# Setting the volume per atom of C (diamond) through the choice of strain along [111] under uniaxial stress

Question: at which strain along [111] under uniaxial stress does the volume per atom of C (diamond) reach 5.73 Å³, within 0.01 Å³? We answer it with calculations using PBEsol in the unnamed code. The available settings are -2.4, -1.2, 0, +1.2 and +2.4 %. There are no runs at any other setting.

At −2.4 %, the result is 5.49 Å³. We know that stretching a crystal usually gives it more volume. With the current value too low, that points to 0 %, and the run there gives 5.61 Å³. On a straight line through the last two results, the target sits at about +2.4 %. At +2.4 %, the nearest setting, we get 5.73 Å³. This lies within the tolerance of the target, and the search is done.